## Strain along [1-100] under uniaxial stress as a control on the minimum direct gap of Ga2SeS (P6_3mc)

Calculations with HSE06@PBE in GPAW are used to determine the strain along [1-100] under uniaxial stress at which Ga2SeS (P6_3mc) has a minimum direct gap of 2.18 eV, to within 0.02 eV. Structural relaxation had been carried out beforehand with PBE+D3(BJ), and these structures were used without change. Calculations are available only at the following settings: -2, -1, 0, +1 and +2 %.

The first run, at 0 %, gives 1.99 eV. The value lies below the target. Since one run alone cannot show the direction, we try -1 % next and obtain 2.09 eV. The last two runs, joined by a straight line, point to roughly -1.9 %. At -2 %, the closest setting available, the value is 2.17 eV. This meets the target of 2.18 eV within the tolerance, which concludes the search after three runs.